The aim is the biaxial strain in its plane that brings the film height of TiSnSe4 (single layer) to 3.10 Å within 0.01 Å. The calculations use PBE in GPAW. Calculations are available only at -1.6, -0.8, 0, +0.8 and +1.6 %.

At 0 %, the first calculation yields 3.16 Å.

The result lies above the target. To establish the direction, a second run at -0.8 % is needed, and it gives 3.18 Å.

From the last two runs, a linear estimate puts the target at about +2.40 %. The closest available setting is +1.6 %, which gives 3.10 Å.

This result lies within the tolerance, which ends the search after three runs.